The question is which of 12 crystals that contain tin has a maximum zone-centre phonon frequency without LO shift of 861 cm⁻¹, to within 20 cm⁻¹. The maximum zone-centre phonon frequency without LO shift is calculated for one candidate at a time with MACE at the MACE-MPA-0+D3(BJ) level. Earlier calculations give the volume per atom of each candidate, as listed in the table below.

```json
[
  {"candidate": "ZrGe2SnO6 (R3m)", "volume per atom (Å³)": 14.32},
  {"candidate": "ZnSn3O4 (Amm2)", "volume per atom (Å³)": 17.98},
  {"candidate": "Ba2Ti3SnO9 (P4/mmm)", "volume per atom (Å³)": 12.64},
  {"candidate": "ZrTiSn2S8 (P2)", "volume per atom (Å³)": 21.52},
  {"candidate": "SnCO4 (I-4)", "volume per atom (Å³)": 12.82},
  {"candidate": "BaCaSn2O6 (I-42m)", "volume per atom (Å³)": 13.55},
  {"candidate": "KYSn2O6 (Amm2)", "volume per atom (Å³)": 13.41},
  {"candidate": "ZrSn2Se3S3 (Cm)", "volume per atom (Å³)": 24.06},
  {"candidate": "MgSn3O4 (Amm2)", "volume per atom (Å³)": 17.53},
  {"candidate": "ZrSn3S8 (C2/m)", "volume per atom (Å³)": 22.15},
  {"candidate": "Zr2HfSnO8 (C222)", "volume per atom (Å³)": 14.41},
  {"candidate": "TiSn2SeS5 (P3m1)", "volume per atom (Å³)": 21.74}
]
```

Which candidate to try is decided with reference to crystals that contain tin, for which earlier work shows that a larger volume per atom is mostly accompanied by a lower maximum zone-centre phonon frequency without LO shift. Starting with TiSn2SeS5, one obtains a maximum zone-centre phonon frequency without LO shift of 359 cm⁻¹. This is too low, so a crystal with a smaller volume per atom is taken next: SnCO4, whose volume per atom is 12.82 Å³. It gives 916 cm⁻¹. A linear estimate places the target at a volume per atom of about 13.70 Å³, and the remaining candidate nearest to it is BaCaSn2O6, whose volume per atom is 13.55 Å³. Its result is 719 cm⁻¹. Being too low, the result points towards a smaller volume per atom. The choice falls on KYSn2O6 (13.41 Å³), which gives 755 cm⁻¹. With four runs completed, the search has to be left unresolved. Its guiding rule and the results to date would place the volume per atom of the wanted crystal between 12.82 Å³ and 13.41 Å³, a window that none of the candidates not yet tried occupies. The nearest approach was SnCO4's 916 cm⁻¹.